Selecting from crystals that contain phosphorus by their density

Among 11 crystals that contain phosphorus, which one reaches a density of 4.319 g/cm³ within 0.100 g/cm³? The density is calculated for a single candidate at a time, using WC in SIESTA.

For every candidate we already know the mean atomic mass, given in the following table.

| candidate | mean atomic mass (u) |
|---|---|
| Mg3SbAsP4 (P-43m) | 43.7 |
| Al5Sb2As2P (Cm) | 55.9 |
| Ga2In2AsP3 (Pmm2) | 67.1 |
| AlInP2 (P-4m2) | 50.9 |
| Al4AsP3 (Pm) | 34.5 |
| In4Sb3P (P-4m2) | 106.9 |
| Al5Sb4P (Imm2) | 65.3 |
| Ta2NbP3 (Ima2) | 91.3 |
| CaMg2BiP (P3m1) | 65.7 |
| Al2Ga3InAs5P (Cm) | 65.3 |
| Li2ZnCdP2 (R3m) | 42.3 |

For crystals that contain phosphorus, earlier results suggest that the density is mostly higher where the mean atomic mass is higher. We let this guide the search.

1. We start with Al4AsP3, which gives 2.686 g/cm³.
2. The value is too low. Al5Sb2As2P has a higher mean atomic mass, namely 55.9 u, so it comes next, giving 3.718 g/cm³.
3. A linear estimate from the last two results places the target near a mean atomic mass of 68.4 u. The closest remaining candidate is Ga2In2AsP3, at 67.1 u, which gives 4.702 g/cm³.
4. The value is too high. Al5Sb4P has a lower mean atomic mass, namely 65.3 u, so it comes next, giving 3.943 g/cm³.
5. Since this falls short, the next candidate should have a higher mean atomic mass. We take CaMg2BiP, with 65.7 u, and get 4.275 g/cm³.

This crystal meets the target of 4.319 g/cm³ within the tolerance, which ends the search after five runs.